For ZrVSe2S2 (P-3m1), we want the biaxial strain in the (0001) plane that gives a mean nearest-neighbour distance of 2.5485 Å within 0.0010 Å. Calculations with PBE+D3(BJ) in VASP 6.6.1 settle this. Runs are possible only at the following settings: -1.5, 0, +1.5 and +3 %.

At 0 %, the first result is 2.5287 Å.

Our value is too low. It is known that stretching a crystal usually moves its atoms apart. Following that, we try +3 % and obtain 2.5482 Å.

This result is close enough to 2.5485 Å, so we stop here.